Which of 15 crystals of space group P3m1 that contain nitrogen has an elastic constant C13 of 40.23 GPa, within 7.00 GPa? The elastic constant C13 is computed one candidate at a time with PET-OMat-S in UPET. Previous calculations provide the volume per atom for each candidate, listed below.

```
candidate	volume per atom (Å³)
GaIn2N3	14.6
SnPbSbN	24.4
Hf2VCN2	11.0
Ga3As2N	19.6
Zr2VCN2	11.2
Al2In4P3N3	19.0
Ti2VCN2	9.5
NbMoCN	10.9
NbVN	12.3
MgSnN2	14.5
TaRuCN	10.8
TiNbVN3	9.9
GaB3P2N2	10.3
Al5Ga5C6N2	12.0
VCrMo4N6	9.6
```

Going by past results for crystals of space group P3m1 that contain nitrogen, those with a larger volume per atom mostly show a lower elastic constant C13, and the candidate is chosen accordingly. First up: VCrMo4N6, giving 222.58 GPa. Too high. A larger volume per atom should help, so Ga3As2N (19.6 Å³) comes next and yields 38.70 GPa. So this one matches 40.23 GPa, and the search ends here.